### Searching among films that contain nitrogen for a given ionisation energy

We look among 12 films that contain nitrogen for one with an ionisation energy of 5.854 eV, within 0.100 eV. The candidates are calculated one after the other with LAK, using VASP 6.6.1. The calculations use structures that had previously been relaxed with PBEsol.

Each candidate's band gap, known from earlier work of this kind, is given in the table that follows.

| candidate | crystal structure | film | band gap (eV) |
|---|---|---|---|
| B2PN(11-20) | R3m | 8.7 Å | 0.702 |
| Si2N2O(110) | – | 9 Å, N at the surface | 4.305 |
| GaIn2N3(110) | – | 11 Å, Ga at the surface | 0.689 |
| AlBN2(11-20) | P3m1 | 7.1 Å | 2.824 |
| Si3N4(0001) | P6_3/m | 4.4 Å | 1.738 |
| NbN(110) | I4_1md | 7.1 Å | 0.167 |
| YSc4N5(110) | I4/m | 5.1 Å | 1.710 |
| AlIn2N3(110) | – | 11 Å, Al at the surface | 0.764 |
| Si4PN3O2(110) | – | 9 Å, P at the surface | 2.439 |
| ZnGeN2(010) | Pna2_1 | 6.4 Å | 2.054 |
| GaN(10-10) | wurtzite | 11.0 Å | 2.144 |
| ScN(11-20) | P6_3/mmc | 9.2 Å | 1.208 |

For films that contain nitrogen, previous results indicate that the ionisation energy is mostly higher where the band gap is larger. The search makes use of this when choosing the next crystal.

Starting with Si4PN3O2(110), we obtain an ionisation energy of 6.089 eV.

Since the value exceeds the target, the next candidate should have a smaller band gap. This is GaN(10-10), at 2.144 eV, which yields 5.915 eV.

This crystal meets the requirement, and the search is complete.